Volume per atom of Ca2ZnGe3H2 (Pm) as a function of biaxial strain in the (100) plane

The aim is to find the biaxial strain in the (100) plane at which the volume per atom of Ca2ZnGe3H2 (Pm) equals 18.237 Å³ to within 0.030 Å³. Calculations were performed with PBE in GPAW. Within this data set, the setting takes the values -0.8, 0, +0.8 and +1.6 % only.

Starting at 0 %, the calculation gives 17.868 Å³. The result is too low. The side of the next step is fixed by the fact that stretching a crystal usually gives it more volume, and the run at +1.6 % gave 18.249 Å³.

The deviation from the target of 18.237 Å³ is within the tolerance, and the search ends after two runs. An interpolation between the runs gives about +1.550 % as the setting for exactly 18.237 Å³.